The aim here is to find the share of Se replaced by S at which PdSe2 (Pa-3) has a lattice parameter a of 6.139 Å, give or take 0.020 Å. Each run uses r2SCAN in VASP. The available settings are limited to 0, 37.5, 50, 87.5 and 100 %.

The search opens with a run at 50 %. The result is 6.085 Å. Since the result is below the target and one run cannot show the way, the next run is at 0 %. It comes out at 6.237 Å. By a linear estimate from the last two points, the target sits at about 32 %. The run at 37.5 %, the closest available, gives 6.127 Å. This is close enough to 6.139 Å, and the search ends.